## Screening crystals of space group F-43m for a target elastic constant C44

This search goes through 11 crystals of space group F-43m to find one with an elastic constant C44 of 37.8 GPa within 3.0 GPa. The calculations use MACE-MPA-0 in MACE, one crystal at a time.

For each candidate, the volume per atom is already known from previous calculations. The values are:

| candidate | volume per atom (Å³) |
|---|---|
| MnAlAgPt | 15.39 |
| V4InAuSe8 | 22.65 |
| AgPtRhBi | 18.40 |
| TiNbRh4 | 15.50 |
| FeCoRuSi | 12.17 |
| AlCoMo2 | 13.95 |
| BaSrHfGeO6 | 13.07 |
| BaNaTiBiO6 | 13.88 |
| KSrNbPO6 | 11.41 |
| AlNiCuRu | 12.54 |
| MnGaFePt | 13.78 |

In earlier results for crystals of space group F-43m, crystals with a larger volume per atom were mostly found to have a lower elastic constant C44. This is taken into account when selecting the next candidate.

Starting with AlNiCuRu, we obtain an elastic constant C44 of 106.3 GPa. Since the value is too high, the next candidate is AgPtRhBi, with a larger volume per atom of 18.40 Å³. Its result is 42.4 GPa. This is too high, so a crystal with a larger volume per atom is next: V4InAuSe8, whose volume per atom is 22.65 Å³. It gives 18.2 GPa. The search was stopped after three runs. Its rule, together with the values obtained, points to a volume per atom somewhere between 18.40 Å³ and 22.65 Å³, and no untried candidate lies there. The closest result was the one for AgPtRhBi, which gave 42.4 GPa.